Calculations with PySCF at the revPBE level were carried out candidate by candidate to find which of 11 crystals that contain indium has a band gap of 0.8 eV within 0.1 eV. The crystal structures used in these calculations had previously been relaxed at the PBE level. The previously known mean atomic masses of the candidates are collected in the following table.

```
candidate	structure	mean atomic mass (u)
InSb	zinc blende	118.29
ScAl2InN4	P3m1	33.72
Al2InBN4	P3m1	29.45
Al2In2AsP3	Cmm2	56.43
Ga2In2AsP3	Cmm2	67.12
Al3InAsP3	Pmm2	45.45
YAl2InN4	P3m1	39.21
InSn	NiAs type	116.76
ScGaInN3	P3m1	45.25
Ta3In	Fm-3m	164.42
AlGaIn2AsP3	Cm	61.77
```

In earlier results for crystals that contain indium, crystals with a higher mean atomic mass mostly had a smaller band gap, which guides the selection here. The first candidate is InSb, with a calculated band gap of 0.0 eV. Being too low, this led us to a candidate with a lower mean atomic mass, namely Ga2In2AsP3 (67.12 u), for which the calculation gives 0.4 eV. With the result below the target, we turned to YAl2InN4, whose mean atomic mass of 39.21 u is lower, and found 1.5 eV. A linear estimate from the last two results places the target near a mean atomic mass of 56.97 u. The closest remaining candidate is Al2In2AsP3, with 56.43 u. It gives 1.2 eV. As the result is too high, AlGaIn2AsP3 was taken next because of its higher mean atomic mass, 61.77 u, and it gives 0.8 eV. This matches the target of 0.8 eV within the tolerance, so this crystal is the one in question.